We require the strain along [001] under uniaxial stress that brings the maximum zone-centre phonon frequency without LO shift of VPt (Pmma) to 241.29 cm⁻¹ (tolerance 1.00 cm⁻¹). Runs were made with UPET 0.3.1 at the PET-OMAD-S level. Only the settings 0, +1.5, +3 and +4.5 % are available for calculation.

We began at 0 %, which gives 264.52 cm⁻¹. Because the first setting was at the edge of the range and its value was too high, the remaining settings all lie in one direction. +1.5 % follows and returns 254.63 cm⁻¹. On a linear estimate the target lies at roughly +3.5 %, so the next run was at +3 %. It gives 245.87 cm⁻¹. The last step went the right way but not far enough, so the next run was at +4.5 %. It gives 241.87 cm⁻¹. The value falls within tolerance, which concludes the search after four runs.